Candidates are 14 antimony-doped crystals that contain tin. Want substitution energy at 0.58 eV, within 0.10 eV. r2SCAN in the unnamed code, one at a time. Distance to the site's neighbours of the candidates, from earlier calculations:

| candidate | crystal structure | defect | mean distance to neighbours (Å) |
|---|---|---|---|
| Si7Sn | R3 | Sb-doped, cell of 32 atoms | 2.6229 |
| MgZnSn2O6 | R3 | Sb-doped, cell of 40 atoms | 2.0427 |
| Si3Ge4Sn | P-43m | Sb-doped, cell of 32 atoms | 2.6191 |
| NaLiSn4As4 | P2/m | Sb-doped, cell of 30 atoms | 2.6705 |
| CoSn2 | I4/mcm | Sb-doped, cell of 24 atoms | 3.1402 |
| GeSn2Te4 | P-1 | Sb-doped, cell of 35 atoms | 3.0768 |
| Nb3Sn | Pm-3n | Sb-doped, cell of 32 atoms | 2.9527 |
| SiGe6Sn | P3m1 | Sb-doped, cell of 32 atoms | 2.6355 |
| Si7SnC8 | F-43m | Sb-doped, cell of 32 atoms | 2.0990 |
| Ag4SnBi | F-43m | Sb-doped, cell of 24 atoms | 3.3148 |
| Sn4As3 | R-3m | Sb-doped, cell of 28 atoms | 3.0157 |
| LaNiAuSn2 | Cmme | Sb-doped, cell of 30 atoms | 2.7613 |
| HfSn3SeS7 | R3m | Sb-doped, cell of 48 atoms | 2.6304 |
| CoCu2SnS4 | I-42m | Sb-doped, cell of 32 atoms | 2.6486 |

Among antimony-doped crystals that contain tin, earlier results link a larger distance to the site's neighbours to a lower substitution energy in most cases. The choice follows this. First calculation, Sb-doped GeSn2Te4: 0.31 eV. This is below the target, so a crystal with a smaller distance to the site's neighbours is next: Sb-doped Sn4As3, with 3.0157 Å. It gives 0.28 eV. Wrong direction with Sb-doped Sn4As3, despite its distance to the site's neighbours. Keep searching. Under target, so smaller distance to the site's neighbours next. Candidate Sb-doped Nb3Sn, distance to the site's neighbours 2.9527 Å. Result: -0.54 eV. Sb-doped Nb3Sn breaks the trend. Cannot rely on distance to the site's neighbours alone. Search goes on. Under target, so smaller distance to the site's neighbours next. Candidate Sb-doped HfSn3SeS7, distance to the site's neighbours 2.6304 Å. Result: 0.92 eV. Linear estimate for distance to the site's neighbours: 2.7055 Å. Sb-doped NaLiSn4As4 is closest among those left, with 2.6705 Å. Value -0.05 eV. Too low a result points to a smaller distance to the site's neighbours, and Sb-doped SiGe6Sn, at 2.6355 Å, is calculated next, yielding 0.55 eV. The crystal we looked for is found. The search ends.